# Finding the strain along [001] under uniaxial stress that gives LaTiAlSnO6 (F-43m) a chosen minimum direct gap

Let me now determine at which strain along [001] under uniaxial stress the minimum direct gap of LaTiAlSnO6 (F-43m) equals 2.083 eV to within 0.020 eV. I calculate it with PBEsol, running VASP. Keep in mind that the only settings I am able to compute are -3.6, -2.4, -1.2 and 0 %.

To start, I take −1.2 % and get 1.972 eV.

The result lies below the target, and a second run is needed to find the direction. At −2.4 % it comes out at 1.865 eV.

A linear estimate based on the last two runs points to about 0.0 %. At 0 %, the nearest available setting, the result is 2.083 eV.

With 2.083 eV at 0 %, I have reached 2.083 eV within the tolerance, after three runs in total.